Finding the biaxial strain in the (001) plane that gives KMgF3 (cubic perovskite) a wanted strain normal to the plane

At which biaxial strain in the (001) plane does the strain normal to the plane of KMgF3 (cubic perovskite) reach 0.541 %, within 0.100 %? This is answered with PET-OMat-S calculations in UPET. Only the following settings can be run: -1.6, -0.8, +0.8 and +1.6 %.

The first run, at +0.8 %, gives -0.491 %. So far the result is too low. From physics we know that a crystal that is stretched in a plane usually gets thinner across it. Following that, the next run is at -1.6 %, which gives 1.080 %. From the last two results, a straight line meets the target at roughly -0.78 %. The run at -0.8 %, the closest available, gives 0.533 %. The run at -0.8 % gives 0.533 %, close enough to 0.541 %. The search is finished after three runs.